# Search among crystals of four elements by effective hole mass

Among 11 crystals of four elements, a crystal with an effective hole mass of 1.7 mₑ within 0.1 mₑ is sought. The effective hole mass is calculated for one candidate at a time, with AM05 in VASP 6.6.1. All structures had previously been relaxed using PBEsol. Values of band gap from earlier calculations are available for all candidates. They are given below.

```
candidate    structure  band gap (eV)
MgHfTiO5          Amm2           3.06
Si4GeSn3C8         R3m           0.87
Mg2ZnCdO4         P4mm           0.68
KScSn2O6        P4/mmm           1.59
Sr2ZrSnO6         P4/m           3.39
Cs2Ge2BrCl5       Cmmm           0.50
YAlGa2P4            Pm           0.91
Cs2Sn2BrCl5       Cmmm           0.51
La2TaNbO8           P2           3.45
MgCd2Se2S       Cmc2_1           1.49
SiGeSn2O6           R3           2.09
```

For crystals of four elements, earlier results indicate that the effective hole mass is mostly larger where the band gap is larger. Candidates are chosen accordingly. The search starts with SiGeSn2O6, which gives 0.5 mₑ. A larger band gap is sought because the last value is too low. The candidate La2TaNbO8 (3.45 eV) is taken and gives 1.9 mₑ. A linear estimate from the last two results places the target at a band gap near 3.26 eV. The closest remaining candidate is Sr2ZrSnO6, at 3.39 eV, which yields 1.1 mₑ. The search is closed without a match. A band gap between 3.39 eV and 3.45 eV is called for by the results and the search rule, but none of the untried candidates lies in that interval. The nearest value was found for La2TaNbO8 (1.9 mₑ).